The transverse speed of sound across crystals that contain antimony: finding a match

We search 8 crystals that contain antimony for a transverse speed of sound of 2.3 km/s, allowing a deviation of 0.1 km/s. The calculations, one candidate at a time, use PBEsol in the unnamed plane-wave code.

For every candidate the mean nearest-neighbour distance is known from earlier calculations, and the table below summarises these values.

| candidate | structure | mean nearest-neighbour distance (Å) |
|---|---|---|
| Hf2InPt2Sb | I-42d | 2.723 |
| AlIn2Sb3 | P-3m1 | 2.923 |
| CaMg2Sb2 | P-3m1 | 2.917 |
| Al2GaInSbAs3 | Cm | 2.500 |
| ScPdSb | half-Heusler | 2.724 |
| In7Sb6As | R3m | 2.780 |
| Al6Sb3As2P | P3m1 | 2.509 |
| Ga6Sb2AsP3 | Pm | 2.414 |

We can guide the search with a trend seen in earlier results for crystals that contain antimony: where the mean nearest-neighbour distance is larger, the transverse speed of sound is mostly lower. The calculation for Al2GaInSbAs3, our first candidate, yields 2.6 km/s. Because the value is above the target, we look for a larger mean nearest-neighbour distance and take Al6Sb3As2P (2.509 Å). Its result is 3.0 km/s. Contrary to the rule of thumb, Al6Sb3As2P takes us further from the target. Clearly the mean nearest-neighbour distance does not decide everything, and the search goes on. Since we are above the target, the next candidate should have a larger mean nearest-neighbour distance. We choose In7Sb6As, whose mean nearest-neighbour distance is 2.780 Å, and get 1.9 km/s. A straight line through the last two results puts the target at a mean nearest-neighbour distance of about 2.681 Å. Of the candidates left, Hf2InPt2Sb is closest, at 2.723 Å. It gives 2.3 km/s. This is the crystal we wanted, found after four runs.